Finding a given shear modulus among crystals that contain gallium

Search among 10 crystals that contain gallium for a shear modulus of 53.38 GPa (tolerance 2.00 GPa). Each candidate run separately, r2SCAN in the unnamed plane-wave code. Earlier calculations give the following mean nearest-neighbour distance for the candidates.

| candidate | structure | mean nearest-neighbour distance (Å) |
|---|---|---|
| GaIn5As6 | P31m | 2.564 |
| AlGaIn2P4 | Pm | 2.412 |
| GaNiCu | P3m1 | 2.465 |
| TaGaO4 | I4_1/amd | 1.839 |
| Ga2InB3P3N3 | P31m | 1.793 |
| AlGaPN | P222_1 | 2.068 |
| AlGaAu | half-Heusler | 2.611 |
| GaInCdSe4 | I-4 | 2.485 |
| Ga3AsP2 | Imm2 | 2.373 |
| Sr6AlGaN6 | P-6 | 2.161 |

Previous results for crystals that contain gallium: larger mean nearest-neighbour distance, mostly lower shear modulus. Used to order the candidates. Began with GaIn5As6, which gives 30.63 GPa. Below target, so smaller mean nearest-neighbour distance next: Ga3AsP2, mean nearest-neighbour distance 2.373 Å, gives 54.39 GPa. That meets the target of 53.38 GPa, so this crystal is the one looked for. Stopped after two runs.